The volume per atom of TaW (Cmmm) as a function of biaxial strain in the (100) plane

At which biaxial strain in the (100) plane does the volume per atom of TaW (Cmmm) reach 16.14 Å³, within 0.03 Å³? Calculations with PBEsol in VASP are used to answer this. Calculations are available at -3.6, -2.4, -1.2 and 0 % and at no other settings.

The search opens with a run at -1.2 %, which gives 16.33 Å³. The value so far is too high. Since stretching a crystal usually gives it more volume, the next setting is -2.4 %, which gives 16.14 Å³. That is close enough to the target of 16.14 Å³, so no further run is needed.